Target: a substitution energy of 0.5 eV, within 0.1 eV, among 9 point defects in crystals that contain carbon. Candidates are run one by one with PBEsol in the unnamed code.

The change in volume per atom of each candidate, known from earlier calculations:

```json
[
  {"candidate": "Si5Ge4C", "crystal structure": "R3m", "defect": "Bi-doped, cell of 30 atoms", "change in volume (%)": 3.193},
  {"candidate": "Hf8CN4", "crystal structure": "R-3m", "defect": "S-doped, cell of 26 atoms", "change in volume (%)": 2.818},
  {"candidate": "HfSiC2", "crystal structure": "P6_3mc", "defect": "Al-doped, +0.8% biaxial strain in the (0001) plane, cell of 32 atoms", "change in volume (%)": 0.281},
  {"candidate": "Si4Ge3Sn4C5", "crystal structure": "Pm", "defect": "B-doped, cell of 32 atoms", "change in volume (%)": 0.494},
  {"candidate": "CuBC4N4", "crystal structure": "P-43m", "defect": "Ag-doped, cell of 40 atoms", "change in volume (%)": 4.172},
  {"candidate": "HfNbCN", "crystal structure": "R3m", "defect": "Ta-doped, cell of 28 atoms", "change in volume (%)": -0.041},
  {"candidate": "Al4SeC2S", "crystal structure": "I-4", "defect": "Cl-doped, cell of 64 atoms", "change in volume (%)": -0.273},
  {"candidate": "Zr3CN", "crystal structure": "R-3", "defect": "Hf-doped, cell of 30 atoms", "change in volume (%)": -0.219},
  {"candidate": "YC2", "crystal structure": "I4/mmm", "defect": "B-doped, cell of 24 atoms", "change in volume (%)": 0.928}
]
```

Among point defects in crystals that contain carbon, a larger change in volume per atom has mostly gone with a higher substitution energy in earlier results, and the choice follows this.

1. The first candidate is B-doped Si4Ge3Sn4C5. Its substitution energy comes out at -1.0 eV.
2. The result falls short, so the search moves to a larger change in volume per atom: Bi-doped Si5Ge4C (3.193 %) yields 1.5 eV.
3. The result exceeds the target, so the search moves to a smaller change in volume per atom: B-doped YC2 (0.928 %) yields 0.5 eV.

This is the crystal the search was for, and no further candidate is checked.